# Locating the thickness of a film with (001) faces at which NiSi (P2_13) reaches a target surface energy

This section describes a search: at which thickness of a film with (001) faces does the surface energy of NiSi (P2_13) come to 1.116 J/m², within 0.006 J/m²? The calculations were done with PBEsol, using Quantum ESPRESSO 7.5. Only the settings 4.5, 6.7, 8.9 and 11.2 Å can be computed, and the search is restricted to these values.

Our starting point is 8.9 Å, which gives 1.081 J/m². Too low so far. We need a second point to see the trend, and a run at 6.7 Å gives 1.119 J/m². That is close enough to the target of 1.116 J/m², and the search stops after two runs.